Target: a band gap of 2.422 eV for SiS2 (I-42d), within 0.001 eV. Setting to vary: thickness of a film with (110) faces. Each value is calculated with PBE+D3 in PySCF 2.15.1. The structures used here come from an earlier relaxation with PBE. The setting is limited to a fixed set. It can take 7.6, 9.5, 11.4 and 13.4 Å, and nothing in between.

We start at 9.5 Å. The result is 2.406 eV. The value is too low. We do not yet know the direction, so we try 7.6 Å. This gives 2.305 eV.

The change was in the wrong direction. We switch sides and run at 13.4 Å. It gives 2.425 eV. Between 9.5 Å and 13.4 Å the value passes the target. The next run, at 11.4 Å, gives 2.422 eV. The tolerance is met, and no further run is needed.